**Mn4Te3Se (P4mm): setting the band gap by biaxial strain in the (001) plane**

Search log for Mn4Te3Se (P4mm): which biaxial strain in the (001) plane gives a band gap of 0.46 eV, with a tolerance of 0.01 eV? Each point is a PBE calculation in GPAW 26.7.0. For the structures, a prior rev-vdW-DF2 relaxation was used. We can run at -1, -0.5, 0, +0.5 and +1 %, with nothing in between.

At −0.5 %, the first calculation returns 0.39 eV.
The value lies below the target. Since one run cannot tell which direction helps, a second is made at −1 %, with 0.37 eV.
The target should fall at about +1.25 %, going by a straight line through the last two runs. +1 % is the nearest available choice and gives 0.46 eV.
Close enough to 0.46 eV. Done after three runs.